Setting the volume per atom of Al5CoRh4 (P4/m) with the pressure: a worked example

Which pressure gives Al5CoRh4 (P4/m) a volume per atom of 12.50 Å³? We accept any result within 0.05 Å³. To find out, we run PBEsol calculations in VASP 6.6.1. Only the following settings can be chosen for a run: 0, 5, 10 and 20 GPa.

We begin at 0 GPa. The first run gives 12.78 Å³. The current value is too high. Here the physics helps, since pressure lowers the volume per atom. The next setting is therefore 10 GPa. It gives 12.23 Å³.

A straight line through the two latest points crosses the target at roughly 5.1 GPa. So we go to 5 GPa, the nearest setting. This gives 12.49 Å³. The result is close enough to the target of 12.50 Å³. We can stop the search now.

Every run we made so far appears in the table below. The runs are listed from first to last.

| pressure (GPa) | volume per atom (Å³) |
|---|---|
| 0 | 12.78 |
| 10 | 12.23 |
| 5 | 12.49 |